### A screen of crystals of space group C2 by density

Among 14 crystals of space group C2, the question is which has a density of 4.582 g/cm³, within 0.080 g/cm³. To answer it, candidates are calculated in turn with PBEsol in SIESTA.

The mean atomic mass of each candidate is already known and is listed in the table below.

```
candidate       mean atomic mass (u)
In2CdSe2S2                        81
Al3GaIn2As6                       69
V2CdHgO7                          48
Zn3Cd6HgTe8Se2                   112
LaYSi2O7                          36
BaZn3Pb2O6                        70
Al8CoCu3                          39
TiSn3Se2S6                        63
Al2Ga4As3P3                       54
Zn2GaIn3Te8                      112
Mg2Ge2SbAs2P                      62
Zn2Ga3InTe8                      105
TaCrP8                            48
GaSbTe2Se                        105
```

For crystals of space group C2, previous results suggest a simple guide: where the mean atomic mass is higher, the density is mostly higher as well. The candidates are picked with this in mind. The first calculation, for Zn3Cd6HgTe8Se2, gives a density of 6.077 g/cm³. Because this is too high, we try BaZn3Pb2O6, which has a lower mean atomic mass (70 u), and obtain 7.365 g/cm³. This is a step in the wrong direction. For BaZn3Pb2O6 the mean atomic mass did not predict the result well, which shows that other factors matter too. The search goes on. Since the result lies above the target, we turn to a crystal with a lower mean atomic mass. This is LaYSi2O7, at 36 u, and it gives 4.400 g/cm³. A linear estimate from the last two results places the target near a mean atomic mass of 38 u. The closest remaining candidate is Al8CoCu3, at 39 u. It gives 4.517 g/cm³. This crystal meets the target of 4.582 g/cm³, and the search stops after four runs.